# Finding the strain along [11-20] under uniaxial stress that gives WMoS4 (P-6m2) the wanted transverse strain

The question here is what strain along [11-20] under uniaxial stress brings the transverse strain of WMoS4 (P-6m2) to 0.392 %, to within 0.040 %. Calculations with PBE+D3(BJ) in GPAW 26.7.0 answer it. The settings we could run are -2.4, -1.2, +1.2 and +2.4 %. Nothing in between was computed.

Starting at -1.2 % gives 0.206 %. A crystal that is stretched in one direction usually shrinks across it. Given that the value is too low, -2.4 % is the sensible next setting, and it gives 0.405 %. That is within the tolerance, so the search stops here.